## Finding a wanted shear modulus among crystals with the cubic perovskite structure

Find one of 8 crystals with the cubic perovskite structure whose shear modulus is 38 GPa, within 3 GPa. You compute the candidates one after another using PBE+U in SIESTA.

Previous calculations supply the volume per atom of all candidates, listed below.

```json
[
  {"candidate": "PbTiO3", "volume per atom (Å³)": 12.7},
  {"candidate": "CsCdF3", "volume per atom (Å³)": 18.4},
  {"candidate": "SrHfO3", "volume per atom (Å³)": 14.2},
  {"candidate": "CsMgF3", "volume per atom (Å³)": 15.2},
  {"candidate": "CsCaF3", "volume per atom (Å³)": 18.8},
  {"candidate": "MgTiO3", "volume per atom (Å³)": 11.5},
  {"candidate": "SrTiO3", "volume per atom (Å³)": 12.5},
  {"candidate": "CsMnF3", "volume per atom (Å³)": 16.7}
]
```

Earlier results for crystals with the cubic perovskite structure show that a larger volume per atom mostly goes with a lower shear modulus. We use this to choose the next candidate.

The search begins with CsCaF3. The calculation yields a shear modulus of 27 GPa.

The value is too low. Next is CsCdF3, whose volume per atom of 18.4 Å³ is smaller, and the result is 29 GPa.

Too low, so you choose CsMnF3, whose volume per atom is smaller at 16.7 Å³. The calculation gives 34 GPa.

A straight line through the last two results puts the target at a volume per atom of about 15.3 Å³. Of the candidates left, CsMgF3 comes nearest with 15.2 Å³, and it gives 39 GPa.

The value is close enough to 38 GPa, so this crystal is the answer.